# How to search crystals that contain ruthenium for a target density of states near the Fermi level

The task is to pick, from 12 crystals that contain ruthenium, a crystal whose density of states near the Fermi level is 0.76 states/eV per atom, give or take 0.02 states/eV per atom. Each candidate is calculated in turn with WC, using Quantum ESPRESSO 7.5. The crystal structures used here were relaxed beforehand with a different method, PBE. We already know the mean atomic mass of every candidate. It is shown in the table below.

\begin{tabular}{lrr}
\hline
candidate & structure & mean atomic mass (u) \\
\hline
Sr2RuSnO6 & I4/m & 49.1 \\
Al3Co2CuRu2 & P2/m & 58.1 \\
Co3Ru & P-6m2 & 69.5 \\
RuMoN2 & Pnnm & 56.3 \\
RuPbSO2 & P4/mmm & 74.5 \\
Al2NiAgRu & I4mm & 64.3 \\
Ni3RuSi4 & R3 & 48.7 \\
LaAlRu & Imma & 89.0 \\
SrRuSO2 & P4/mmm & 50.5 \\
Sr2RuS2O2 & Imm2 & 53.2 \\
RuWN2 & P4/mmm & 78.2 \\
Co2NiRuSi4 & R-3m & 48.7 \\
\hline
\end{tabular}

Let us use what is already known about crystals that contain ruthenium. For these crystals, earlier results show that a higher mean atomic mass mostly comes with a higher density of states near the Fermi level, and this helps us decide which candidate to try. To begin, we calculate Al3Co2CuRu2 and obtain a density of states near the Fermi level of 0.95 states/eV per atom. Since the value exceeds the target, the next candidate should have a lower mean atomic mass. The calculation for Ni3RuSi4, whose mean atomic mass is 48.7 u, gives 0.35 states/eV per atom. The last two results define a straight line, and that line meets the target at a mean atomic mass of about 55.1 u. Of the remaining candidates, RuMoN2, with 56.3 u, is the best match. It gives 0.77 states/eV per atom. This falls within the tolerance, so the search is complete after three runs, and this crystal is our answer.